Of 11 crystals of space group P2/m, which reaches a maximum zone-centre phonon frequency without LO shift of 123.91 cm⁻¹, within 20.00 cm⁻¹? Calculations with PBE in the unnamed code answer this, one candidate at a time.

For each candidate, the bulk modulus from earlier calculations is:

```
candidate   bulk modulus (GPa)
BaSrCd4Sb4                  36
TaVW2                      244
ZrSi3O8                    247
LiLaZrTiO6                 155
NbVW2                      237
Ge4Te2SeS                   54
TiVW2                      216
Ca3Mg3N4                    76
HfW3O8                     247
Y4As3F3                     66
Mg3Zn3N4                   101
```

For crystals of space group P2/m, earlier results link a higher bulk modulus to a higher maximum zone-centre phonon frequency without LO shift in most cases. The choice follows this rule.

LiLaZrTiO6 is calculated first and gives 761.70 cm⁻¹. The value lies above the target, so BaSrCd4Sb4 is chosen for its lower bulk modulus, 36 GPa. It yields 133.29 cm⁻¹. That is close enough to the target, and this crystal is the one looked for.